### Picking one crystal from crystals of space group P3m1 by its elastic constant C13

Using PBEsol in SIESTA, candidates from 9 crystals of space group P3m1 are calculated in turn to find an elastic constant C13 of 35.6 GPa, within 0.6 GPa. Formation energy of each candidate, from earlier calculations:

```
candidate   formation energy (eV/atom)
Cd8Te4SeS3                     -0.4114
CdPbTe2                        -0.2037
Al3As2P                        -0.4924
MgCdHgTe3                      -0.4234
Al3AsP2                        -0.5267
MgHg2Te3                       -0.3561
MgHgO2                         -1.6389
CdHgSeS                        -0.4282
SiGeSn2                         0.1812
```

The choice follows earlier results for crystals of space group P3m1: those with a higher formation energy mostly have a lower elastic constant C13.

1. Starting with MgHg2Te3: 31.1 GPa.
2. To raise the result, the next crystal has a lower formation energy: CdHgSeS, at -0.4282 eV/atom. Its calculation gives 45.0 GPa.
3. That is too high, so the next candidate should have a higher formation energy: Cd8Te4SeS3, with -0.4114 eV/atom, which gives 39.7 GPa.

Ending the search here. From the results so far and the guiding rule, the wanted crystal should have its formation energy between -0.4114 eV/atom and -0.3561 eV/atom. No candidate left untried falls between these values. Closest so far: Cd8Te4SeS3 at 39.7 GPa.